In this example we ask which of 14 aluminium-doped crystals that contain carbon has a substitution energy of 0.924 eV, within 0.100 eV. The substitution energy is calculated for one candidate at a time, using PBE in the unnamed code. Before we begin, it is helpful to see the change in volume per atom of each candidate. The values in the table come from earlier calculations.

\begin{tabular}{lrrr}
\hline
candidate & crystal structure & defect & change in volume (\%) \\
\hline
Ta3Nb2C5 & R-3m & Al-doped, cell of 40 atoms & -0.63 \\
Si3Ge4Sn2C & Imm2 & Al-doped, cell of 30 atoms & 0.46 \\
Si4GeC5 & P3m1 & Al-doped, cell of 40 atoms & 0.82 \\
MoSiC2 & P6\_3mc & Al-doped, cell of 32 atoms & 0.89 \\
Si7Ge2C & Cm & Al-doped, cell of 40 atoms & 0.24 \\
GeSn2C & Cm & Al-doped, cell of 36 atoms & -1.76 \\
Ge3SnC4 & Pm & Al-doped, cell of 32 atoms & 0.12 \\
TaSiC2 & P3m1 & Al-doped, cell of 48 atoms & 0.59 \\
SiC & P6\_3mc & Al-doped, cell of 32 atoms & 1.02 \\
HfSiC2 & P3m1 & Al-doped, cell of 32 atoms & 0.87 \\
WSiC2 & P3m1 & Al-doped, cell of 48 atoms & 0.65 \\
Si3Ge2C & Cm & Al-doped, cell of 36 atoms & 0.15 \\
Si2SnC3 & Cm & Al-doped, cell of 24 atoms & 1.09 \\
Na2CO3 & C2/m & Al-doped, cell of 48 atoms & 5.60 \\
\hline
\end{tabular}

Among aluminium-doped crystals that contain carbon, a larger change in volume per atom has mostly gone together with a higher substitution energy in earlier results. This helps us decide which candidate to try next.

To begin with, we calculate Al-doped WSiC2 and find a substitution energy of 0.085 eV. We are below the target, so we look for a larger change in volume per atom. The choice falls on Al-doped Si2SnC3, with 1.09 %, which gives 0.979 eV. This crystal meets the target within the tolerance, which concludes the search.